**Density of crystals of three elements: search for a target value**

Which of 10 crystals of three elements has a density of 8.02 g/cm³, within 0.10 g/cm³? The density is calculated with r2SCAN+D3(BJ) in GPAW, one candidate at a time.

The candidates and their known mean atomic masses are:

```
candidate,mean atomic mass (u)
LiMgN (half-Heusler),15.08
In4Se3S (P-6m2),91.03
MoSnS4 (Cm),57.15
Hg2TeO3 (Pma2),96.13
B4PN3 (P-43m),14.53
In3As2P (Imm2),87.55
KLi2Sb (Heusler),43.68
As2TeC2 (P-3m1),60.29
LiZnN (half-Heusler),28.78
In2TlP3 (I-4m2),87.82
```

Earlier results for crystals of three elements show that those with a higher mean atomic mass mostly have a higher density. This trend guided the choice of candidates. For KLi2Sb, the first candidate, the density comes out as 3.23 g/cm³. This is too low, so a crystal with a higher mean atomic mass is next: In4Se3S, at 91.03 u. It gives 5.28 g/cm³. The target lies above this value, so Hg2TeO3, at a higher mean atomic mass of 96.13 u, is calculated next: 8.08 g/cm³. This crystal meets the target of 8.02 g/cm³, so the search stops here.